**Search over biaxial strain in the (001) plane for a target density of TiW (Cmmm)**

At which biaxial strain in the (001) plane does the density of TiW (Cmmm) come to 12.53 g/cm³, to within 0.02 g/cm³? Calculations with PBEsol in the unnamed code are used to find out. Only the settings -3, -2, -1 and 0 % can be run.

Run 1 at 0 % gives 12.30 g/cm³. The last value is too low. Because stretching a crystal usually lowers its density, the search moves to −1 %. The result there is 12.40 g/cm³. A straight line through the last two runs reaches the target at about −2.3 %. The nearest available setting is −2 %, which gives 12.53 g/cm³. This meets the target of 12.53 g/cm³ within the tolerance, and the search stops here.